Among 8 crystals with the half-Heusler structure that contain phosphorus, one with an elastic constant C11 of 142 GPa, within 9 GPa, is sought. Candidates are calculated one at a time with PBEsol in GPAW. Earlier calculations give the formation energy of each candidate, as listed below.

```
candidate  formation energy (eV/atom)
ZrCoP                           -1.07
MgAgP                           -0.19
ZnCuP                           -0.10
TiCoP                           -1.09
NaZnP                           -0.23
LuNiP                           -0.99
VFeP                            -0.79
LiZnP                           -0.55
```

Among crystals with the half-Heusler structure that contain phosphorus, a higher formation energy mostly goes with a lower elastic constant C11, according to earlier results. The choice of candidate follows this.

The search starts with MgAgP, which gives 84 GPa. Too low, so the search moves to a lower formation energy. LiZnP, at -0.55 eV/atom, gives 138 GPa. It is therefore the crystal that was sought, and no further candidates need checking.